The aim is to find the biaxial strain in the (0001) plane at which the band gap of Cs2O (R-3m) reaches 0.906 eV, within 0.007 eV. Calculations with PBEsol in Quantum ESPRESSO answer this. The calculations are available only at the following settings: -1.5, 0, +1.5 and +3 %.

At 0 %, the result is 0.962 eV. This value is too high. A single run does not show which way to go, so a second run is made at +3 %. It gives 0.869 eV.

Following a straight line through the two latest results, the target should lie near +1.8 %. The run is made at +1.5 % and yields 0.906 eV. This result lies within the tolerance, so the search ends here.